### AlGa3O6 (Cm): finding the right strain along [001] under uniaxial stress for a target volume per atom

Goal for AlGa3O6 (Cm): find the strain along [001] under uniaxial stress at which its volume per atom reaches 10.388 Å³, within 0.007 Å³. We calculate this with PBEsol in VASP. The available settings are limited to -1.5, 0, +1.5 and +3 %, and the answer must be sought among these.

At 0 % the first run comes out at 10.342 Å³. With the value too low and knowing that stretching a crystal usually gives it more volume, we step over to +3 %. That run gives 10.436 Å³. The linear estimate says about +1.5 %. We ran the nearest available setting, +1.5 %, and got 10.392 Å³. Close enough to 10.388 Å³, so we're done.